Finding a given ionisation energy among sheets that contain antimony

The ionisation energy of 9 sheets that contain antimony is calculated one by one with PBE+D3(BJ) (SIESTA) until one reaches 5.2 eV within 0.1 eV. Earlier calculations give the following band gap for the candidates.

| candidate | form | band gap (eV) |
|---|---|---|
| Bi4Sb2Te9 | single layer | 0.91 |
| BiSbS3 | single layer | 0.83 |
| BiSbI6 | single layer | 2.34 |
| BiSb3Te6 | 2 layers | 0.48 |
| Bi2Sb4Te7Se2 | 2 layers | 0.44 |
| Sb4Te4SeS | 2 layers | 0.47 |
| BiSbSe2I2 | 2 layers | 1.41 |
| Bi3SbTe6 | single layer | 1.01 |
| Sb2Te3 | single layer | 0.82 |

Guide for the search: in earlier results for sheets that contain antimony, ionisation energy mostly rises with band gap, a larger band gap going with a higher ionisation energy.

Began with BiSbI6, which gives 6.1 eV.

Above target. The next candidate, BiSbSe2I2, has a smaller band gap of 1.41 eV and returns 5.7 eV.

Above target, so smaller band gap next: Bi4Sb2Te9, band gap 0.91 eV, gives 5.1 eV.

Accepted as the crystal looked for. Total: three runs.